Among 12 crystals of space group R-3m, which one has a Young's modulus of 92 GPa, to within 10 GPa? Candidates are calculated one after the other with MACE-MPA-0 in MACE.

The volume per atom of each candidate is known from earlier calculations and is listed below.

```
candidate   volume per atom (Å³)
Hf5P4C                     16.53
Mg6SnO7                    10.55
Ti3N2                      11.25
Al4NiHg                    17.70
MnCoS2                     14.85
Ti2Nb3N5                   10.35
Ga3InCd2O8                 12.48
In2SbP                     24.95
MgZrBi2                    27.51
AlRe3                      14.56
Sc4VN5                     10.81
Ti2Nb2MoC5                 10.73
```

The selection of candidates is guided by earlier results for crystals of space group R-3m, in which a larger volume per atom mostly goes with a lower Young's modulus.

1. The first calculation is carried out for Ti3N2 and yields a Young's modulus of 200 GPa.
2. The target has been exceeded, which calls for a larger volume per atom. The next candidate is Hf5P4C, with 16.53 Å³, and the result is 206 GPa.
3. Against the expected trend, Hf5P4C lies further from the target than before. The volume per atom evidently does not determine the result alone, and the search proceeds. Being above the target, this result points to a crystal with a larger volume per atom. In2SbP, whose volume per atom is 24.95 Å³, gives 58 GPa.
4. This is too low, so a crystal with a smaller volume per atom is chosen next: Al4NiHg, with a volume per atom of 17.70 Å³. It gives 97 GPa.

This crystal meets the criterion, and no further candidates need to be examined.